We calculate the minimum direct gap of 10 crystals that contain nitrogen one after the other with PBE0 in the unnamed code, until a value lies within 0.090 eV of 4.104 eV. All calculations used structures relaxed beforehand with PBEsol.

The mean atomic mass of each candidate, known beforehand, is listed here.

\begin{tabular}{lrr}
\hline
candidate & structure & mean atomic mass (u) \\
\hline
Sc2Al3BN6 & Cm & 22.14 \\
Sc2GaInN4 & P2\_1/m & 41.31 \\
Li2Cu2NCl & Immm & 31.74 \\
AlGaIn4N6 & P3m1 & 53.34 \\
AlGa3In2N6 & P31m & 45.82 \\
Sc2Al3GaN6 & Cm & 27.05 \\
Sc3GaN4 & R-3m & 32.58 \\
BC2N & P222\_1 & 12.21 \\
Si3Ge3N8 & Pm & 29.59 \\
ScInN2 & P4/mmm & 46.95 \\
\hline
\end{tabular}

The search draws on a trend seen earlier for crystals that contain nitrogen: a higher mean atomic mass mostly comes with a smaller minimum direct gap.

For ScInN2, the first candidate, the minimum direct gap comes out at 2.768 eV.

Too low. Next is Li2Cu2NCl, whose mean atomic mass is lower at 31.74 u. Result: 3.445 eV.

From a straight line through the last two points, the target lies at a mean atomic mass of about 16.93 u, so BC2N, the nearest remaining candidate at 12.21 u, is next and gives 4.100 eV.

This value matches the target of 4.104 eV within the tolerance, so the search ends with this crystal.